Target: a distance to the site's neighbours of 2.7032 Å for ZrSe2 (P2_1/c), within 0.0002 Å. The setting varied is share of Zr replaced by Nb, and the distance to the site's neighbours is calculated with r2SCAN using the unnamed plane-wave code. Only the following settings can be checked: 0, 6.25, 12.5 and 25 %.

The first run, at 12.5 %, gives 2.7027 Å. The result falls short of the target, and a single run cannot tell which way to move. At 25 %, the second run gives 2.6980 Å. Since the last step moved away from the target, the next run is at 6.25 %, on the opposite side. Result: 2.7033 Å. The result meets the target (2.7032 Å) within tolerance. Search complete.